At which strain along [0001] under uniaxial stress does the mean nearest-neighbour distance of K10IN3 (P-6m2) reach 2.862 Å, within 0.001 Å? This is determined here through CHGNet 0.3.0+D3(BJ) calculations in the chgnet package. Only the settings 0, +1.2, +2.4 and +3.6 % are accessible to the calculations.

The run at 0 % returns 2.859 Å. At this stage the result is too low. It is known that stretching a crystal usually moves its atoms apart. The search therefore moves to +1.2 %, where the value is 2.862 Å. This meets the target within the tolerance. The search concludes after two runs.